Among 11 crystals of three elements, which one has a formation energy of −2.20 eV/atom, within 0.07 eV/atom? Calculations with WC in SIESTA 5.4.2 check one candidate at a time. We already have the volume per atom of each candidate from earlier calculations. They are listed below.

| candidate | volume per atom (Å³) |
|---|---|
| NbTeF2 (P4/mmm) | 22.129 |
| CuInS2 (R3m) | 21.083 |
| Cd4TeS3 (Pmm2) | 27.014 |
| GeSn3Se8 (C2) | 30.110 |
| GaSn2N (P6_3/mmc) | 19.107 |
| TiNb7N8 (P2/m) | 10.504 |
| Zr5C2N3 (P-6m2) | 12.650 |
| BaMn4O8 (R-3m) | 13.205 |
| Mg2ZnPd (Heusler) | 16.254 |
| CaLiSb (P4/nmm) | 24.532 |
| Sc5Al2N7 (R-3m) | 10.422 |

The rule for crystals of three elements is simple. A larger volume per atom mostly comes with a higher formation energy. So volume per atom guides the search. The first candidate is GeSn3Se8. Its formation energy comes out as −0.26 eV/atom. The value is too high. A smaller volume per atom should help, so we try BaMn4O8 (13.205 Å³). It gives −2.16 eV/atom. This is the crystal we were looking for.